### Searching crystals that contain iron for a given maximum zone-centre phonon frequency without LO shift

Which of these 10 crystals that contain iron has a maximum zone-centre phonon frequency without LO shift of 409.2 cm⁻¹? We accept anything within 8.0 cm⁻¹ and check candidates one by one with SevenNet-l3i5 calculations in SevenNet. From earlier calculations, we already know the mean nearest-neighbour distance of each candidate:

| candidate | structure | mean nearest-neighbour distance (Å) |
|---|---|---|
| FePd | P4/mmm | 2.69 |
| MnFeNi | I4mm | 2.39 |
| FeRu2Si | Heusler | 2.56 |
| Fe9CoPt2 | C2/m | 2.47 |
| Cr6FeNi | Pm-3 | 2.29 |
| Fe3Ni8Au | Pmmm | 2.48 |
| FeNiPt2 | P-6m2 | 2.60 |
| MnFeNi | P3m1 | 2.43 |
| La2TiFeO6 | P4/mmm | 2.11 |
| MnFe6Co | P4/mmm | 2.46 |

Earlier results give a useful rule for crystals that contain iron: where the mean nearest-neighbour distance is larger, the maximum zone-centre phonon frequency without LO shift is mostly lower. We let this guide the choice.

1. First up is FeRu2Si, with a maximum zone-centre phonon frequency without LO shift of 221.9 cm⁻¹.
2. This is below the target. The next crystal is MnFeNi (P3m1), whose mean nearest-neighbour distance of 2.43 Å is smaller. It gives 411.3 cm⁻¹.

That matches the target of 409.2 cm⁻¹, and we can stop after two runs.